At which biaxial strain in the (010) plane does the volume per atom of PdSi (Pnma) reach 14.66 Å³, within 0.01 Å³? This was determined with PET-OMAD-S calculations in UPET. At 0, +0.8, +1.6 and +2.4 %, and at no other setting, runs could be performed.

The search begins at 0 %, where the result is 14.52 Å³. It is known that stretching a crystal usually gives it more volume. With the current value too low, +0.8 % is chosen next and yields 14.57 Å³.

A straight line through the last two runs reaches the target at about +2.24 %. The nearest available setting is +2.4 %, which gives 14.66 Å³. With this value inside the tolerance, the search is complete.